I want the mean nearest-neighbour distance of NbWS4 (single layer) to come to 2.4158 Å, within 0.0010 Å, and I search for the biaxial strain in its plane that achieves this with LDA calculations in SIESTA 5.4.2. Runs are available at 0, +1, +2 and +4 % and at no other setting.

Starting at 0 %, I obtain 2.4052 Å. The value so far is too low. Since stretching a crystal usually moves its atoms apart, I know which side to search on, and I try +1 % next. It gives 2.4106 Å. A straight line through the last two runs reaches the target at about +2.0 %. The nearest setting available is +2 %, and it gives 2.4163 Å. This is within the tolerance of the target, so I stop here after three runs.